Finding the pressure that gives LiCl (rock salt) the lattice parameter a I want

The aim is to locate the pressure for which the lattice parameter a of LiCl (rock salt) comes to 5.021 Å within 0.010 Å, using r2SCAN in VASP. The choice is restricted to 0, 1.5, 3, 4.5 and 6 GPa, since those are the only settings at which runs can be made.

The search begins at 0 GPa, which gives 5.091 Å. At this point the result is too high. We know that pressure usually shortens the lattice parameters, so the search moves to 3 GPa, and that run gives 4.973 Å. Drawing a straight line through the two most recent points puts the target near 1.8 GPa, so the next run is at 1.5 GPa, the closest setting available, and it yields 5.025 Å. That is within the tolerance of the target, so the search stops here.